**Tuning the volume per atom of SiC (R3m) by varying the strain along [1-100] under uniaxial stress**

Using HSE06 in the unnamed plane-wave code, we searched for the strain along [1-100] under uniaxial stress at which the volume per atom of SiC (R3m) came to 10.28 Å³, within 0.01 Å³. We were able to run the calculations at -1.5, -0.75, 0, +0.75 and +1.5 % and at no other settings.

The first run, at +0.75 %, gave 10.34 Å³. At this point the value was too high. From physics, stretching a crystal usually gives it more volume. Following this, 0 % was run next and gave 10.28 Å³. This result was close enough to the target of 10.28 Å³, and the search was stopped after two runs.